### Finding the biaxial strain in the (001) plane that gives InP (zinc blende) a chosen in-plane stress

We searched for the biaxial strain in the (001) plane that gave InP (zinc blende) an in-plane stress of 1.4 GPa, within 0.1 GPa. The calculations used Vashishta in LAMMPS 22 Jul 2025. Runs were possible only at -1.5, -0.75, +0.75 and +1.5 %.

The first run was at -0.75 %. It gave -0.7 GPa.

So far the result was too low. It is known that more stretching needs more tensile stress. That pointed to +1.5 % as the next setting. The run gave 1.4 GPa. The target was 1.4 GPa, and this result fell within the tolerance. The search ended.